Screening of crystals that contain hafnium for a target bulk modulus

Which of 15 crystals that contain hafnium has a bulk modulus of 114 GPa, within 2 GPa? Candidates were calculated one at a time using PBE+D3(BJ) in VASP.

From earlier calculations, the volume per atom was available for every candidate:

```
candidate,volume per atom (Å³)
Hf2SeS3 (P3m1),22.18
HfTe2 (CdI2 type),28.55
ZrHf4S10 (C2/m),21.57
HfPtSe4 (P2/m),22.40
Zr2HfSe6 (P-31m),24.31
HfPI (P3m1),26.06
HfSe2 (Pa-3),23.26
ZrHf3P4I4 (P3m1),26.13
Zr3HfP4I4 (P3m1),26.26
HfS2 (Pa-3),20.16
HfCdBr6 (R3),31.09
HfTe2 (P6_3mc),29.18
Hf2TiSe6 (P-3m1),22.95
Hf2TeSe3 (P-3m1),25.23
Hf3Se2S4 (P-3m1),22.40
```

Earlier results for crystals that contain hafnium showed that those with a larger volume per atom mostly had a lower bulk modulus. This trend was used to choose the next candidate.

HfTe2 (CdI2 type) was calculated first. Its bulk modulus came out at 33 GPa.

Too low. The next candidate, HfS2, had a smaller volume per atom (20.16 Å³) and gave 113 GPa.

The requirement was met, and no further crystals were examined.